**Screening crystals that contain oxygen by elastic constant C44**

The goal here is to find, among 10 crystals that contain oxygen, a crystal with an elastic constant C44 of 258.11 GPa, within 5.00 GPa. Each candidate is calculated separately with r2SCAN+D3(BJ)-ATM in the unnamed plane-wave code. For each candidate we already have the volume per atom from previous calculations:

| candidate | structure | volume per atom (Å³) |
|---|---|---|
| ScAlO3 | R3c | 9.69 |
| SiGeO4 | P-42_1m | 8.48 |
| LaSc2BiO6 | R3 | 13.42 |
| ZrSiO4 | P-42_1m | 10.13 |
| IrO2 | rutile | 10.57 |
| SnO2 | rutile | 12.03 |
| SiO2 | rutile | 7.75 |
| Ba2NbAlO6 | P4/mmm | 12.79 |
| TiSiO4 | F-43m | 20.40 |
| GeO2 | rutile | 9.26 |

Among crystals that contain oxygen, earlier results suggest that the elastic constant C44 is mostly lower when the volume per atom is larger. The search makes use of this trend. We begin with ZrSiO4. Its elastic constant C44 comes out as 73.39 GPa. Too low. The next choice is SiO2, with a smaller volume per atom of 7.75 Å³, and it yields 260.36 GPa. The search ends here, as this crystal matches what we were looking for.